The task is to find the strain along [0001] under uniaxial stress at which the volume per atom of ZrSiC2 (R3m) reaches 13.16 Å³, within 0.01 Å³. PBEsol calculations in VASP 6.6.1 provide the answer. The available runs cover -0.8, 0, +0.8 and +1.6 % and no settings in between.

Starting at -0.8 %, the result is 13.11 Å³. The current result is too low, and stretching a crystal usually gives it more volume. The search therefore tries +0.8 % next and obtains 13.21 Å³. A straight line through the last two runs reaches the target at about 0.00 %. The nearest available setting is 0 %, which gives 13.16 Å³. That meets the target of 13.16 Å³ within the tolerance, and the search stops.